Finding the strain along [0001] under uniaxial stress that gives GaAlN2 (P3m1) its target band gap

This memo tracks a search: for GaAlN2 (P3m1), what strain along [0001] under uniaxial stress brings the band gap to 2.42 eV within 0.01 eV? Each run uses PBE in Quantum ESPRESSO. The settings available for runs are -1.5, -0.75, 0, +0.75 and +1.5 %, and only those.

At 0 %, the first result is 2.56 eV. Since the result is too high and a single run gives no direction, we add a run at +0.75 %, which gives 2.49 eV. A straight line through the last two runs reaches the target at about +1.50 %. The nearest available setting is +1.5 %, which gives 2.42 eV. The search ends here, since this is within the tolerance. Total: three runs.